We want to find the pressure at which SiC (P6_3mc) has a mean nearest-neighbour distance of 1.8729 Å, give or take 0.0010 Å. To find it, we run r2SCAN in GPAW. The set of possible runs is limited to 0, 3, 6 and 9 GPa.

Starting at 9 GPa, the result is 1.8651 Å. The value so far is too low. We know that pressure usually brings the atoms closer together, so the next setting should lie on the side that corrects this. That points to 6 GPa, which gives 1.8724 Å. Since this is within the tolerance of the target value, there is no need for another run.